This search targets a degree of spin polarisation near the Fermi level of 71 %, within 2 %, among 8 crystals of two elements. Each candidate is calculated separately with v2-sregTM in VASP. The structures used here were obtained from an earlier relaxation with r2SCAN.

The mean atomic mass of each candidate is already known and listed below.

```
candidate	mean atomic mass (u)
MnGa4 (Im-3m)	66.8
VO2 (rutile)	27.6
Ti2Cu3 (I4/mmm)	57.3
Fe7Ni2 (P-31m)	56.5
Ni2Rh7 (P-31m)	93.1
NiPt (P4/mmm)	126.9
Co7Ni2 (P-31m)	58.9
Fe3Pt (Cu3Au type)	90.7
```

Prior data on crystals of two elements link a higher mean atomic mass with a lower degree of spin polarisation near the Fermi level in most cases. This relation directs the search.

1. Starting with NiPt, we obtain a degree of spin polarisation near the Fermi level of 55 %.
2. The value is too low. Next comes Fe3Pt, with a lower mean atomic mass of 90.7 u, giving 72 %.

The search concludes with this crystal, which matches the target.